Among 9 crystals of space group P-6m2, which one has a degree of spin polarisation near the Fermi level of 48.9 % (within 1.0 %)? We compute candidates singly with PBEsol in GPAW 26.7.0. We take the crystal structures from an earlier relaxation with PBE.

The table below lists the known mean atomic mass of each candidate.

| candidate | mean atomic mass (u) |
|---|---|
| Mn3Al3Co2 | 45.5 |
| Mn3Al3Rh2 | 56.4 |
| Fe3GeS4O | 42.7 |
| Co6WMo | 79.2 |
| Mn3Al3Ir2 | 78.8 |
| Ru4SiGe | 84.2 |
| Mn2PbSb | 109.7 |
| CrWSb2 | 119.8 |
| FePt9 | 181.2 |

To choose candidates, we use a trend from earlier results: among crystals of space group P-6m2, a higher mean atomic mass mostly comes with a lower degree of spin polarisation near the Fermi level.

First we compute Co6WMo and find a degree of spin polarisation near the Fermi level of 1.0 %. Since the value is too low, we choose Fe3GeS4O, with a lower mean atomic mass of 42.7 u, and obtain 48.2 %. With this the target 48.9 % is reached, and this crystal is our answer. The search uses two runs.